# Searching crystals of four elements for one with the wanted volume per atom

Here is the search for a volume per atom of 32.16 Å³, within 0.90 Å³, among 13 crystals of four elements. The volume per atom was calculated for one candidate at a time, with r2SCAN in VASP.

The mean atomic mass of each candidate, which was already available, is shown in the table that follows.

```
candidate           mean atomic mass (u)
Cd4HgTe4Se (P1)                   123.96
Li6VBr7Cl (I4mm)                   45.82
Ba6GaBiO2 (P4/mmm)                113.47
Sc3AlB2N6 (Cm)                     22.29
Hf4PtSnC4 (P3m1)                  107.58
Mg2AlGa3O8 (R-3m)                  29.48
LiAgPbN2 (P-4m2)                   70.00
Ga3InAs3P (Pm)                     72.47
ZrCoRuSi2 (I-4m2)                  61.48
K3NaFeCl6 (R-3m)                   37.17
HfW2Si3Ge3 (I4mm)                  94.26
Si5Ge3SnC3 (Cm)                    42.75
Li2ScInS4 (P222_1)                 37.74
```

I chose candidates with one trend in mind: in earlier results for crystals of four elements, those with a higher mean atomic mass tend to have a larger volume per atom.

I started with K3NaFeCl6, which came out at 28.77 Å³. Too low, so I moved to a crystal with a higher mean atomic mass, namely Li6VBr7Cl (45.82 u), which gave 21.22 Å³. The result for Li6VBr7Cl moved away from the target, against the rule of thumb, so the mean atomic mass is clearly not all that counts. Being below the target, this pointed towards a higher mean atomic mass, so I took HfW2Si3Ge3 next, with a mean atomic mass of 94.26 u, and got 15.00 Å³. With HfW2Si3Ge3 the search went backwards, despite the rule of thumb, so the mean atomic mass evidently isn't everything. Since the result is below the target, I picked Ba6GaBiO2, whose mean atomic mass is higher, at 113.47 u. It came out at 32.31 Å³. So this is the crystal in question, and the search ended after four runs.